11 crystals that contain indium are candidates. Goal: band gap 0.37 eV within 0.07 eV. The band gap of each is computed in turn with LMBJ in VASP. All crystal structures come from a prior relaxation with r2SCAN. Candidates and their known mean atomic mass:

| candidate | mean atomic mass (u) |
|---|---|
| AlGaInAs3 (Imm2) | 72.72 |
| In3As2P (I-4m2) | 87.55 |
| In2GeTe (I-42d) | 107.47 |
| GaInAu2S4 (I-42m) | 88.34 |
| In2CuBiSe2 (I-4m2) | 110.02 |
| AlIn2Sb3 (P3m1) | 103.65 |
| In2AgBiSe2 (I-4m2) | 117.41 |
| Ga3In2N5 (I-4m2) | 50.88 |
| GaInAg2S4 (I-42m) | 66.07 |
| In2O3 (C2/m) | 55.53 |
| In3Sb2As (Imm2) | 110.48 |

Among crystals that contain indium, a higher mean atomic mass mostly goes with a smaller band gap, according to earlier results. The search uses this.

The first candidate is AlIn2Sb3, with a band gap of 0.71 eV. A candidate with a higher mean atomic mass should bring the value down. The next one is In3Sb2As, whose mean atomic mass is 110.48 u, and it gives 0.19 eV. A straight line through the last two results puts the target at a mean atomic mass of about 108.12 u. Nearest among those left: In2GeTe (107.47 u), giving 0.42 eV. This is the crystal that was sought. The search ends.